We search 16 crystals that contain boron for a band gap of 0.92 eV, within 0.20 eV, and calculate the band gap for one candidate at a time with rVV10 in Quantum ESPRESSO. The table below lists the formation energy for each candidate, taken from earlier calculations.

```
candidate          formation energy (eV/atom)
Al2B2AsN3 (P-6m2)                        1.26
BP (Fmm2)                               −0.07
BN (P-6m2)                              −1.34
B2SbN (P-3m1)                            0.54
B2AsN (P-3m1)                            0.05
B6SbN5 (R32)                            −0.34
GaB2PN2 (Cm)                            −0.40
AlGaB2As4 (Pmm2)                         0.38
BN (R3m)                                −1.34
B6AsN5 (R32)                            −0.68
InAuB2C2 (P-3m1)                         0.41
B3PN2 (P6_3/mmc)                        −0.11
AlB3P2N2 (Pmm2)                          0.04
AlGaB2N4 (Pmm2)                         −0.69
BAs (P6_3/mmc)                           0.40
InB2PN2 (Cm)                            −0.21
```

The choice follows a trend from earlier results. In crystals that contain boron, the band gap is mostly smaller when the formation energy is higher.

1. The search opens with InAuB2C2, which gives 0.00 eV.
2. To raise the result, we look for a crystal with a lower formation energy. BP, at −0.07 eV/atom, gives 0.16 eV.
3. Because the result is too low, we move to a lower formation energy and choose GaB2PN2 (−0.40 eV/atom). Its result is 1.45 eV.
4. A straight line through the last two results places the target at a formation energy of about −0.26 eV/atom. Of the remaining candidates, InB2PN2 comes closest (−0.21 eV/atom), and it gives 0.47 eV.
5. Drawing a straight line through the last two points, we find the target at a formation energy of roughly −0.30 eV/atom. We choose B6SbN5, whose formation energy of −0.34 eV/atom lies closest, and obtain 0.83 eV.

This matches 0.92 eV within the tolerance, so the search ends here after five runs.